Calculations with r2SCAN in VASP 6.6.1 are used to determine the pressure at which the band gap of CuBiSeO (P4/nmm) comes to 0.642 eV, within a tolerance of 0.010 eV. The calculations, however, can only be carried out at 0, 2.5, 5, 7.5 and 10 GPa, and at no other settings.

We begin at 0 GPa, where the calculation yields 0.557 eV. With the first setting at the end of the range giving a value that is too low, there is only one direction left in which to look. The search therefore continues with 5 GPa, which yields 0.713 eV. A linear estimate from the last two runs places the target at roughly 2.7 GPa, so the next run is at the nearest available setting, 2.5 GPa. It gives 0.641 eV. This meets the target of 0.642 eV within the tolerance, and so the search is finished.